We search 8 films with (11-20) faces for an ionisation energy of 6.20 eV, with a tolerance of 0.06 eV, calculating one candidate at a time with PBEsol in GPAW.

From previous calculations we already know the band gap of each candidate. These values are collected in the following table.

```
candidate,crystal structure,film,band gap (eV)
ZrHgS3(11-20),R-3c,13.2 Å,0.92
ZnS(11-20),wurtzite,7.6 Å,2.72
Si3C(11-20),P3m1,6.7 Å,0.15
ZnHgTeSe(11-20),P3m1,4.3 Å,1.99
CaSb2O6(11-20),P-31m,7.9 Å,1.72
Pb3Se2S(11-20),P-3m1,4.3 Å,1.56
AlIn2As3(11-20),P3m1,8.4 Å,1.10
AlIn3P4(11-20),P3m1,8.1 Å,1.73
```

For films with (11-20) faces, previous calculations suggest that the band gap and the ionisation energy tend to rise together. We choose the next candidate on that basis.

Our first candidate, CaSb2O6(11-20), gives 7.17 eV. The result is above the target, so we move to a crystal with a smaller band gap. We choose ZrHgS3(11-20) (0.92 eV), which gives 6.18 eV. This crystal meets the requirement, so no further candidates need to be checked.